The task is to find a crystal with a minimum direct gap of 3.121 eV among 12 crystals that contain molybdenum. A result within 0.100 eV counts. We run G0W0@PBE in VASP, one candidate at a time. All structures had already been relaxed with PBEsol. The calculations here used those structures. The table below lists the mean atomic mass of each candidate. These values are already known.

```
candidate          mean atomic mass (u)
WMoO6 (Pmm2)                       47.0
MgMoN2 (P6_3/mmc)                  37.1
Na2TiMoO6 (R3)                     28.6
CdMoSiO6 (P312)                    36.9
Li2HfMoO6 (R3)                     38.4
MoTeO6 (P4mm)                      39.9
MoSnPbO6 (P312)                    57.5
Li2ZrMoO6 (R3)                     29.7
Na2MoSnO6 (R-3)                    35.7
KAlMo2O8 (P-3m1)                   32.2
ZrMoO5 (Pm)                        38.2
MoN2 (P6_3/mmc)                    41.3
```

Among crystals that contain molybdenum, a higher mean atomic mass mostly goes with a smaller minimum direct gap. This guides our choice.

1. Candidate one is MoN2, with a result of 1.651 eV.
2. To bring the value up, the next candidate has a lower mean atomic mass: KAlMo2O8 (32.2 u). The result is 6.526 eV.
3. From a straight line through the last two results, we expect the target near a mean atomic mass of 38.6 u. Among those left, Li2HfMoO6 is nearest, with 38.4 u. There we get 4.989 eV.
4. Since the value exceeds the target, the next candidate should have a higher mean atomic mass. This is MoTeO6, at 39.9 u, which yields 2.783 eV.

So far, nothing fits. Our rule, applied to the results, narrows the mean atomic mass to the range from 38.4 u to 39.9 u. We have no untried crystal in that range. The best we found was MoTeO6, at 2.783 eV.